The task: find one of 12 crystals of space group P-6m2 that contain phosphorus whose maximum zone-centre phonon frequency without LO shift is 587 cm⁻¹, within 30 cm⁻¹. We calculate candidates one by one with rVV10 in the unnamed code. We already know the mean nearest-neighbour distance of every candidate from earlier calculations. Here they are.

| candidate | mean nearest-neighbour distance (Å) |
|---|---|
| InBP2 | 2.26 |
| ScPbPCl2 | 2.78 |
| Al2B2PN3 | 1.86 |
| GaBP2 | 2.10 |
| AlBPN | 1.83 |
| YPbPI2 | 3.05 |
| TiPBr | 2.53 |
| Ga2PN | 2.12 |
| B2PN | 1.69 |
| In2PN | 2.35 |
| InBPN | 1.99 |
| ScPbPBr2 | 2.86 |

For crystals of space group P-6m2 that contain phosphorus, earlier results link the two properties: when the mean nearest-neighbour distance is larger, the maximum zone-centre phonon frequency without LO shift is mostly lower. We choose candidates with this in mind.

First we calculate YPbPI2. We get 340 cm⁻¹.

This is too low. So we pick a crystal with a smaller mean nearest-neighbour distance: ScPbPCl2, with 2.78 Å. It gives 393 cm⁻¹.

Fit a straight line to the last two results. The target sits at a mean nearest-neighbour distance of about 1.79 Å. AlBPN, with 1.83 Å, is the best match left and yields 994 cm⁻¹.

A straight line through the two latest results points to a mean nearest-neighbour distance near 2.47 Å. The remaining candidate closest to this is TiPBr (2.53 Å). The calculation yields 420 cm⁻¹.

A straight line through the last two results puts the target at a mean nearest-neighbour distance of about 2.33 Å. In2PN comes nearest among those left, with 2.35 Å. It gives 448 cm⁻¹.

Too low. Ga2PN has a smaller mean nearest-neighbour distance, 2.12 Å. Its result is 566 cm⁻¹.

This crystal meets the target. No further calculation is needed.